The share of As replaced by Bi at which the longitudinal speed of sound of YAs (rock salt) reaches 4.1 km/s, within 0.1 km/s, is sought here by calculations with PET-OMAD-S in UPET 0.3.1. The settings considered here are restricted to 0, 25, 50, 75 and 100 %.

A first calculation at 0 % gives 5.1 km/s.

The first calculation used the setting at one end of the range and gave a value above the target. The search was accordingly restricted to the remaining side, where 50 % yielded 4.1 km/s.

With this value, the target of 4.1 km/s is met within the tolerance, so the search was ended after two runs.